At which pressure does the density of K2Se (antifluorite) reach 2.36 g/cm³, within 0.02 g/cm³? This is answered here by calculations with PET-OMat-S in UPET. Calculations are available only at the following settings: 0, 1, 2 and 3 GPa.

The search starts at 2 GPa, and the value there is 2.48 g/cm³. The value so far is too high. Since pressure raises the density, the next setting to try is 1 GPa, which gives 2.37 g/cm³. That result is close enough to the target of 2.36 g/cm³, and no further runs are needed.